### Matching a wanted density within a set of crystals that contain molybdenum

Among 10 crystals that contain molybdenum, we look for one with a density of 11.655 g/cm³, to within 0.300 g/cm³. Calculations use PBEsol in SIESTA 5.4.2, one candidate per run.

The table below gives the known mean atomic mass of every candidate.

\begin{tabular}{lr}
\hline
candidate & mean atomic mass (u) \\
\hline
FeMo (CsCl type) & 75.90 \\
CaMoO3 (Cmcm) & 36.80 \\
Mg2MoC2F (P-6m2) & 31.26 \\
HfMoSi2 (Pmm2) & 82.65 \\
NiAgMo2 (Pmm2) & 89.62 \\
TiTaMo2 (Heusler) & 105.18 \\
BaMoO3 (Cmcm) & 56.26 \\
MnMoS3 (P2\_1/m) & 49.41 \\
AlMo4S8 (F-43m) & 51.33 \\
Nb2W2Mo (C2/m) & 129.89 \\
\hline
\end{tabular}

Earlier results for crystals that contain molybdenum show that those with a higher mean atomic mass mostly have a higher density. We use this to guide the choice.

For BaMoO3, the first crystal calculated, the density is 6.870 g/cm³.

That's too low, so next is a crystal with a higher mean atomic mass: TiTaMo2, at 105.18 u. It gives 10.964 g/cm³.

The result is below the target, which points to a crystal with a higher mean atomic mass. For Nb2W2Mo, with a mean atomic mass of 129.89 u, the value obtained is 13.247 g/cm³.

The search ends here without a match. Going by the results so far and the rule that guided the search, the crystal we want should have a mean atomic mass between 105.18 u and 129.89 u, but none of the untried candidates falls in that range. The closest result came from TiTaMo2, at 10.964 g/cm³.